Screening crystals that contain zinc for a chosen longitudinal speed of sound

Goal: among 11 crystals that contain zinc, find one whose longitudinal speed of sound is 5.883 km/s within 0.200 km/s. Calculations use PBE in VASP, one crystal at a time.

Each candidate's mean atomic mass is given here:

```
candidate            mean atomic mass (u)
ZnPdO2 (Pmna)                       50.95
MgZn2CdO4 (P3m1)                    41.43
Zn2PbN2 (P-3m1)                     73.19
ZnSnAsP (Pmm2)                      72.50
ZnIn2Se4 (I-4)                      87.27
Zn5CdSeS5 (P3m1)                    56.55
ZnBe2CdTeSe3 (Pmm2)                 70.04
ZnSiO3 (R32)                        28.29
Zn2SnO4 (spinel)                    44.78
ZnHg2Te2S (Cm)                     125.64
Mg2Zn2SiGeO8 (Imm2)                 29.15
```

We use a trend from earlier results for crystals that contain zinc: where the mean atomic mass is higher, the longitudinal speed of sound is mostly lower.

The search begins with ZnBe2CdTeSe3. The result is 4.352 km/s. That falls short. A lower mean atomic mass should help, so we take Zn2SnO4 with 44.78 u. It yields 5.857 km/s. This crystal fits, and the search is done after two runs.